This entry determines, by calculations with PBEsol in VASP, the biaxial strain in the (110) plane that brings the volume per atom of MgO (rock salt) to 9.19 Å³ within 0.02 Å³. The settings open to calculation are restricted to -1, 0, +1 and +2 %.

Starting at 0 %, one obtains 9.33 Å³. Given that stretching a crystal usually gives it more volume, a value that is too high points towards −1 %. The run at that setting gives 9.18 Å³.

That result lies within the tolerance, and the search is complete. By interpolation between runs, the setting for exactly 9.19 Å³ is roughly −0.93 %.